Task: find the pressure that brings the volume per atom of Nb (bcc) to 17.96 Å³. The result may deviate by 0.03 Å³. We compute with PBE in SIESTA. The search is limited to the settings 0, 2, 4 and 6 GPa.

At 0 GPa, the first run yields 18.20 Å³. The value so far is too high. We know that pressure lowers the volume per atom. The next setting is therefore 4 GPa. It gives 17.79 Å³.

A straight line through the last two runs reaches the target at about 2.3 GPa. The nearest available setting is 2 GPa. It gives 17.98 Å³. This matches the target of 17.96 Å³ within the tolerance. The search ends after three runs.